For ZrHfV2Si4 (Pmm2), the pressure is varied until the lattice parameter a equals 3.50 Å within 0.01 Å. Each run uses PBEsol in VASP. The available settings are restricted to 0, 2.5, 5 and 10 GPa.

At 0 GPa, the first calculation yields 3.54 Å. With the result too high, the search turns to the side indicated by physics: pressure usually shortens the lattice parameters. Accordingly, 5 GPa is run next and returns 3.52 Å. The last two runs define a straight line that meets the target at about 10.0 GPa. At 10 GPa, the nearest setting available, the result is 3.50 Å. That lies within the tolerance, so no further run is needed. Total: three runs.